The question for BaTiO3 (Amm2) is which biaxial strain in the (100) plane puts its density at 5.79 g/cm³, allowing 0.02 g/cm³ either way. We find out with r2SCAN calculations in VASP. Calculations were possible only at -2.4, -1.2, 0, +1.2 and +2.4 %.

The first run, at 0 %, gives 5.90 g/cm³. The value so far is too high. Since stretching a crystal usually lowers its density, the next setting should lie on the side that corrects this, so we try +1.2 %, which gives 5.80 g/cm³. Since the result now agrees with the target within the tolerance, no further runs are needed.